Tuning B (R-3m) to a wanted c-axis lattice thermal conductivity at 300 K by varying the biaxial strain in the (0001) plane

At what biaxial strain in the (0001) plane does B (R-3m) reach a c-axis lattice thermal conductivity at 300 K of 171 W/(m K), to within 1 W/(m K)? Calculations with PBEsol in VASP can settle this. Only the following settings are available for the runs: -3, -2, -1 and 0 %.

A first calculation at 0 % comes out at 164 W/(m K). The first run already used the setting at the end of the range, and the value came out too low. That leaves only the settings on one side to try, so the next run was -1 %. It gave 169 W/(m K). The last step helped but fell short, so the next run goes further, to -2 %. The result is 175 W/(m K). Between -2 % and -1 % the result passes through 171 W/(m K), yet both land outside the tolerance. There is no setting in between to try. Of the two, -1 % comes closer, giving 169 W/(m K). Interpolating linearly, the target would be reached at roughly -1.3 %.